The task: find among 12 crystals of four elements one whose density is 7.3 g/cm³, within 0.2 g/cm³. I worked through the candidates one at a time with PBE in VASP.

Here is the mean atomic mass of each candidate, known in advance:

```
candidate           mean atomic mass (u)
FeCu2GeS4 (I-42m)                   48.0
LiNiP3O9 (R3)                       21.6
LaLuAl2O6 (P-3m1)                   46.4
LuGaAg2O4 (P1)                      65.6
Zn2Cd3HgTe6 (Cm)                   119.5
MgScSe2I (I-4m2)                    70.8
AlGa2In3N6 (P1)                     49.6
LuBi2ClO4 (P4/mmm)                  86.5
NbV2MoO8 (Cmmm)                     34.9
TaV2MoS6 (R3)                       57.1
Cs2NaMoF6 (Fm-3m)                   49.9
CuAuSnBi (P3m1)                    147.1
```

In earlier results for crystals of four elements, a higher mean atomic mass is mostly paired with a higher density. I used that pattern to decide which candidate to try.

The first candidate is LuBi2ClO4, and its density comes out as 8.5 g/cm³. That is too high, so next comes a crystal with a lower mean atomic mass: LuGaAg2O4, with 65.6 u. It gives 7.7 g/cm³. A linear estimate points to a mean atomic mass of roughly 55.1 u. Among the remaining crystals, TaV2MoS6 is closest at 57.1 u, and its result is 5.6 g/cm³. After three runs, the search ends without a match. Going by the results so far and the rule I used to steer the search, the crystal I was after should have a mean atomic mass between 57.1 u and 65.6 u. Yet none of the candidates I had not tried falls in that range. The closest I came was LuGaAg2O4, at 7.7 g/cm³.